## Picking a crystal from crystals that contain oxygen to match a set density

I search 11 crystals that contain oxygen for a density of 6.1 g/cm³, allowing 0.2 g/cm³. One candidate at a time, I compute the density with SCAN+rVV10 in VASP 6.6.1.

For every candidate the mean atomic mass is known beforehand:

<table>
<tr><th>candidate</th><th>structure</th><th>mean atomic mass (u)</th></tr>
<tr><td>LaAlO3</td><td>R-3c</td><td>42.8</td></tr>
<tr><td>KNbO3</td><td>P4mm</td><td>36.0</td></tr>
<tr><td>Bi4Te4SO</td><td>P2/m</td><td>139.4</td></tr>
<tr><td>TiTaPb2O6</td><td>P4/mmm</td><td>73.9</td></tr>
<tr><td>LaTaSn2O6</td><td>Fm-3m</td><td>65.3</td></tr>
<tr><td>IrRuO4</td><td>Cmmm</td><td>59.5</td></tr>
<tr><td>AlGaO3</td><td>Cmc2_1</td><td>28.9</td></tr>
<tr><td>TaO2</td><td>P4_2/mnm</td><td>71.0</td></tr>
<tr><td>Ti2FeNiO6</td><td>R3</td><td>30.6</td></tr>
<tr><td>ScTaPb2O6</td><td>Pmm2</td><td>73.6</td></tr>
<tr><td>V2O5</td><td>P2_1/m</td><td>26.0</td></tr>
</table>

In earlier results for crystals that contain oxygen, the density is mostly higher when the mean atomic mass is higher. This tells me which candidate to try. I start with TaO2, whose density comes out as 10.1 g/cm³. The value is too high, so the next candidate is V2O5, with a lower mean atomic mass of 26.0 u. It yields 3.9 g/cm³. Linear estimate: a mean atomic mass of about 42.0 u. Among the remaining crystals LaAlO3 is closest, with 42.8 u, and I find 6.6 g/cm³. I draw a straight line through the last two results. It meets the target at a mean atomic mass near 39.7 u, so I take KNbO3, with 36.0 u, and get 4.7 g/cm³. Answer: no match found. Going by the results so far and the rule I followed, the mean atomic mass of the wanted crystal should lie between 36.0 u and 42.8 u. No untried candidate falls in this interval. The nearest value came from LaAlO3, with 6.6 g/cm³.